# Biaxial strain in the (10-10) plane required for a target volume per atom of RbGeI3 (R3m)

Calculations with PBEsol in VASP 6.6.1 determine the biaxial strain in the (10-10) plane at which the volume per atom of RbGeI3 (R3m) comes to 40.13 Å³, within 0.10 Å³. The choice of setting is restricted to -3, -1.5, 0, +1.5 and +3 %.

First run: 0 %, with 39.30 Å³. Because stretching a crystal usually gives it more volume, a value that is too low calls for a move to +1.5 %. That setting gives 40.10 Å³. The result is within the tolerance, so the search stops here, after two runs.